# Screening crystals of space group C2/m for a target band gap

Among 10 crystals of space group C2/m, one with a band gap of 1.631 eV, within 0.080 eV, was sought. Candidates were calculated one after another with TPSS, using VASP. The geometries used here came from an earlier relaxation with r2SCAN. The following table gives the known mean atomic mass of each candidate.

| candidate | mean atomic mass (u) |
|---|---|
| Si3Ge2 | 46 |
| HfSi3O8 | 33 |
| ZrTaN2 | 75 |
| Ta2CN | 97 |
| CdHg4Te3Se2 | 146 |
| Sc3In2N5 | 43 |
| HfTa3C4 | 96 |
| Mg2Zn2SiSnO8 | 32 |
| KSb2 | 94 |
| Hf5NbC6 | 88 |

The choice of candidates followed earlier results for crystals of space group C2/m, in which a higher mean atomic mass mostly came with a smaller band gap.

The calculation for Ta2CN, the starting candidate, gave 0.000 eV.

A candidate with a lower mean atomic mass was needed because the result was too low. Si3Ge2, with 46 u, gave 0.504 eV.

To raise the value, Mg2Zn2SiSnO8 was calculated next, its mean atomic mass being 32 u and thus lower. The result was 2.120 eV.

Drawing a straight line through the previous two results pointed to a mean atomic mass of about 36 u. Among those left, HfSi3O8 (33 u) was closest. Its result was 3.630 eV.

Contrary to the rule of thumb, HfSi3O8 gave a value further from the target. The mean atomic mass alone did not decide the outcome. A candidate with a higher mean atomic mass was needed because the result was too high. Sc3In2N5, with 43 u, gave 1.624 eV.

As this crystal met the target of 1.631 eV, it was taken as the result of the search.